## Finding the share of In replaced by Al that sets the lattice parameter c of GaIn3N4 (Cm)

The aim is to find the share of In replaced by Al at which GaIn3N4 (Cm) has a lattice parameter c of 6.03 Å within 0.03 Å, using PBE calculations in the unnamed plane-wave code. Runs are available only at 0, 33.3, 66.7 and 100 %.

The first run, at 66.7 %, gives 5.66 Å.
The value falls short of the target. With a single point the direction is unknown, so the next run is at 33.3 %, giving 5.87 Å.
From the last two runs, a straight line places the target at roughly 8 %, so the nearest available setting, 0 %, is run next and gives 6.05 Å.
The value falls inside the tolerance, and the search ends here.